For Ga3AlN4 (Cm), the biaxial strain in the (001) plane is sought that brings the volume per atom to 11.57 Å³, within 0.03 Å³, using PET-OMat-S calculations in UPET 0.3.1. The accessible settings are limited to -1, 0, +1 and +2 %.

Starting at 0 %, the value is 11.47 Å³.

It is known that stretching a crystal usually gives it more volume. The value so far is too low, so the search continues with +1 %, which yields 11.63 Å³.

The settings 0 % and +1 % are neighbours, and the target of 11.57 Å³ falls between their results. Neither is within tolerance. The best available is +1 %, with 11.63 Å³. Interpolation between the two suggests about +0.6 %.